At which isotropic strain does the volume per atom of HfN (rock salt) come to 10.55 Å³, within 0.05 Å³? The question was answered with r2SCAN calculations carried out in the unnamed plane-wave code. Runs are available at -3, -2.5, -2, -1.5, -1, -0.5 and 0 % and at no other settings, which means the setting in question can only be one of these.

The first run, at 0 %, gives 11.59 Å³. It is known that a stretched lattice has more volume per atom. With the current value too high, this pointed the search toward -1.5 %, and the run there gave 11.07 Å³. Drawing a straight line through the two most recent points puts the target at roughly -3.00 %, and the run at -3 %, the nearest available setting, yields 10.58 Å³. Since the value is within the tolerance, the search ends at this run, having used three runs in total.